# Searching among crystals that contain scandium for a given effective hole mass

The task is to find, among 8 crystals that contain scandium, a crystal whose effective hole mass is 1.08 mₑ, with a tolerance of 0.02 mₑ. Each candidate is calculated in turn using BLYP in SIESTA. The calculations use structures that had previously been relaxed with PBEsol.

The following table shows the band gap of the candidates, as found in earlier calculations.

\begin{tabular}{lrr}
\hline
candidate & structure & band gap (eV) \\
\hline
La2ScAlO6 & I4/m & 3.7 \\
ScTaO4 & P-4m2 & 2.5 \\
Sc3Ga2InN6 & Cm & 1.4 \\
YSc3Ga3N7 & R3m & 0.6 \\
CaSc2ZrO6 & R32 & 3.2 \\
YSc3In3N7 & R3m & 0.9 \\
ScAlInN3 & P3m1 & 1.3 \\
Sc2GaInO6 & P-6m2 & 2.4 \\
\hline
\end{tabular}

Since earlier results for crystals that contain scandium show the effective hole mass mostly to be larger when the band gap is larger, the candidates are chosen with this in mind. Starting with YSc3In3N7, we obtain an effective hole mass of 0.44 mₑ. As the result lies below the target, the next choice is CaSc2ZrO6, with a larger band gap of 3.2 eV. It gives 0.82 mₑ. That is too low, so the next candidate is a crystal with a larger band gap: La2ScAlO6, whose band gap is 3.7 eV. It gives 1.09 mₑ. This is the crystal that was sought, so the search stops after three runs.